**Picking one of the single layers by its in-plane Young's modulus**

Out of 16 single layers, I wanted one whose in-plane Young's modulus came to 131.9 N/m within 4.0 N/m. I ran SevenNet-0 calculations in SevenNet, one candidate after another. The table below lists the mean nearest-neighbour distance of each candidate, taken from earlier calculations.

```
candidate,mean nearest-neighbour distance (Å)
ScCl3,2.5081
GeSnC2,1.9529
Al3BN4,1.6264
ZnSe,2.5538
VCr3Cl4O4,2.1480
NbSeS,2.5428
GeSeS,2.4729
InCl,2.9071
Sc2SnTe4,2.9755
AlB3N4,1.5025
BiSbTe2Se,2.9805
CrClO,2.1418
GeSe,2.5723
ScBiTe2S,2.8560
BiCl3,2.7525
Hf2BrN2Cl,2.3627
```

Among single layers, earlier results showed mean nearest-neighbour distance and in-plane Young's modulus mostly moving in opposite directions: a larger mean nearest-neighbour distance usually meant a lower in-plane Young's modulus. This guided the choice.

First I calculated GeSnC2. Its in-plane Young's modulus was 80.8 N/m. That was too low, so I took a crystal with a smaller mean nearest-neighbour distance next: AlB3N4, with a mean nearest-neighbour distance of 1.5025 Å. It gave 130.6 N/m. That was within the tolerance of the target, so this crystal was the one I was looking for.